For Zn2SeS (P-4m2), the biaxial strain in the (110) plane is varied until the density reaches 4.59 g/cm³ within 0.01 g/cm³. Each run is a PET-OMat-S calculation in UPET. The data set covers -1.5, -0.75, 0, +0.75 and +1.5 % and no intermediate settings.

First, at +0.75 %: 4.56 g/cm³. It is known that stretching a crystal usually lowers its density. With the current value too low, the next setting is 0 %, and it gives 4.59 g/cm³. This is within the tolerance, so the search ends here.